For Zn2GeSnO6 (R3), the minimum direct gap depends on the biaxial strain in the (0001) plane. Runs with PBE in Quantum ESPRESSO 7.5 are used to find where it equals 1.890 eV, within 0.020 eV. The settings open to calculation are -2, -1, 0, +1 and +2 %.

A first calculation at 0 % gives 1.789 eV. This is too low. One run does not show which way to go, so a second run follows at +2 %. It gives 1.556 eV. The last two runs define a straight line. It meets the target at roughly −0.9 %, so the next run is at −1 %. The value is 1.883 eV. With this result the target is met within the tolerance. In total the search took three runs.